## Tuning the mean nearest-neighbour distance of BN (zinc blende) through the share of N replaced by P

The aim of this part of the work was to locate the share of N replaced by P for which the mean nearest-neighbour distance of BN (zinc blende) equals 1.6611 Å within a tolerance of 0.0200 Å. The calculations were carried out with PBE in Quantum ESPRESSO. Since runs are possible only at 0, 25, 50, 75 and 100 %, the answer is restricted to these values.

At 0 %, the initial run gives 1.5689 Å. The opening run used an extreme setting and fell short of the target. This left settings on only one side to test, so 25 % was tried next and yielded 1.6693 Å. The result is thus within the tolerance, and the search concluded after two runs in total. Interpolation between the existing runs indicates that exactly 1.6611 Å corresponds to a setting of about 23.0 %.